Search among crystals that contain cadmium for a crystal with a prescribed effective electron mass

The aim was to identify, among 11 crystals that contain cadmium, a crystal whose effective electron mass equals 0.12 mₑ to within 0.01 mₑ. Calculations at the PBE level were run with VASP 6.6.1 for one candidate at a time.

The table below gives the band gap of each candidate, as obtained in earlier calculations.

```
candidate     structure  band gap (eV)
Mg2ZnCdS4         I-42m          2.283
Cs2CdFeGe6N6      Fm-3m          1.526
MgCd2S3          P6_3mc          1.594
MgZnCd2Te4           Cm          1.003
Zn2Cd2SeS3         P3m1          1.084
Cd8Te3Se2S3          Pm          0.381
MgZnCd2Se4           Pc          1.035
MnCdS2               Cm          1.224
MgCd3O4           P-43m          0.459
ZnCd2Te2Se         P3m1          0.368
MnCd4Te5           Imm2          0.463
```

Since, for crystals that contain cadmium, a larger band gap has mostly been accompanied by a larger effective electron mass in earlier results, candidates are chosen with this in view.

The first candidate was MgZnCd2Te4, for which an effective electron mass of 0.09 mₑ was obtained.

A result below the target was obtained, so MgZnCd2Se4 was selected, having a larger band gap of 1.035 eV. The calculation gave 0.10 mₑ.

Since the last result was too low, a candidate with a larger band gap was taken. For Zn2Cd2SeS3 (1.084 eV), 0.12 mₑ was obtained.

This crystal meets the tolerance and is recorded as the result of the search, which required three runs.